A band gap of 2.43 eV, within 0.01 eV, is targeted for Ba2TaBiO6 (C2/m) by varying the biaxial strain in the (001) plane. All runs were made in VASP 6.6.1 with PBEsol. Apart from -1, -0.5, 0, +0.5 and +1 %, no settings are accessible to the runs.

A first calculation was made at 0 %, giving 2.38 eV. This is too low, and from one run the direction to go is not known, so a second run is made at +1 %. It gives 2.46 eV. The linear estimate based on the last two points is about +0.63 %. Since +0.5 % is the nearest setting that can be used, it was run next and yields 2.43 eV. That lies within the tolerance, and no further runs were needed.